Search over biaxial strain in the (110) plane for a given minimum direct gap of RbCl (CsCl type)

Aim: find the biaxial strain in the (110) plane at which the minimum direct gap of RbCl (CsCl type) reaches 7.678 eV, within 0.010 eV. Calculations with G0W0@PBEsol in VASP 6.6.1 answer this. Before these calculations, the structures had been relaxed with PBEsol. Only the settings -2.4, -1.2, 0, +1.2 and +2.4 % can be computed.

First run at 0 %. Result: 7.762 eV.

Too high. With one run, the way to go is unclear. The second run, at +1.2 %, gives 7.680 eV. This is close enough. The search stops.